### Biaxial strain in the (100) plane required for a given minimum direct gap of Mo4Te2SeS5 (Cm)

For Mo4Te2SeS5 (Cm), the biaxial strain in the (100) plane is varied until the calculated minimum direct gap equals 0.88 eV within 0.01 eV. All runs use PBE+rVV10L in VASP 6.6.1. Prior to these calculations, all structures were relaxed with rev-vdW-DF2. Only the following settings can be evaluated: -1.5, -0.75, 0, +0.75 and +1.5 %.

An initial run is made at +1.5 % and gives 0.60 eV. The first run, at the extreme setting, fell short of the target. The search is thus confined to one side, and the next run, at 0 %, gives 0.76 eV. Moving in the same direction, a run is made at -0.75 %, since the previous step fell short. It gives 0.84 eV. The previous step moved toward the target without reaching it. A run further on, at -1.5 %, yields 0.88 eV. The result is close enough to the target, and the search stops after four runs.